The task is to find the strain along [110] under uniaxial stress that brings the volume per atom of KNaPbN2 (P-4m2) to 20.950 Å³, within 0.007 Å³. Each run is a CHGNet 0.3.0 calculation in the chgnet package. Runs are available only at -0.75, 0, +0.75 and +1.5 %.

We begin at -0.75 %. The result is 20.852 Å³. So far the value is too low. We know that stretching a crystal usually gives it more volume. The search therefore moves to 0 %. The result is 20.923 Å³. We moved in the right direction, but too little. The next setting, +0.75 %, goes further. The result is 20.951 Å³. That result is close enough to the target of 20.950 Å³. The search stops here.